## Finding the biaxial strain in the (0001) plane that gives CdAs2O6 (P-31m) a chosen in-plane stress

For CdAs2O6 (P-31m), the biaxial strain in the (0001) plane is varied until the in-plane stress reaches -5.983 GPa within 0.600 GPa, with each run calculated by LDA in SIESTA. The choice is limited to -1.5, -0.75, +0.75 and +1.5 %, because runs were possible only at these settings.

The first run, at +1.5 %, gives 5.739 GPa. Up to this point the value was too high. It is known that more stretching needs more tensile stress, so the search moved to +0.75 % and obtained 2.896 GPa.

From a straight line through the last two runs, the target should be reached near -1.59 %. The run at -1.5 %, the nearest available setting, gives -6.362 GPa. This meets the target within the tolerance, which ended the search.

All of these runs are collected in the following table in the order they were carried out.

```
strain (%)  in-plane stress (GPa)
1.5                         5.739
0.75                        2.896
-1.5                       -6.362
```